Searching among crystals that contain ruthenium for a target density of states near the Fermi level

The task is to find, among 10 crystals that contain ruthenium, a crystal whose density of states near the Fermi level is 1.158 states/eV per atom to within 0.040 states/eV per atom. Candidates are computed one by one with TPSS in Quantum ESPRESSO 7.5. The crystal structures had been relaxed beforehand with a different method, r2SCAN. For each candidate the mean atomic mass is known in advance, as shown in the following table.

| candidate | mean atomic mass (u) |
|---|---|
| TiCo3Ru3Mo (P4mm) | 78 |
| Ru2B3 (P6_3/mmc) | 47 |
| Ni2PtRuSi4 (Pm) | 66 |
| ZrHfTiRuN4 (P2/m) | 59 |
| Ti2TaRu4W (P4/mmm) | 108 |
| TaRu2 (P6_422) | 128 |
| Ti2RuSi2 (P4/mbm) | 51 |
| RuW3 (P2/m) | 163 |
| Al4NiPt2Ru (Cmmm) | 82 |
| TiTaCo2Ru2 (Imm2) | 91 |

For crystals that contain ruthenium, previous results suggest that the density of states near the Fermi level is mostly higher where the mean atomic mass is higher. The choice is guided by this.

We start with Ti2RuSi2, whose density of states near the Fermi level comes out as 0.595 states/eV per atom. The result lies below the target. We therefore move to Ti2TaRu4W, with a higher mean atomic mass of 108 u, and obtain 1.197 states/eV per atom. That matches 1.158 states/eV per atom within the tolerance, so this crystal is the one sought, found after two runs.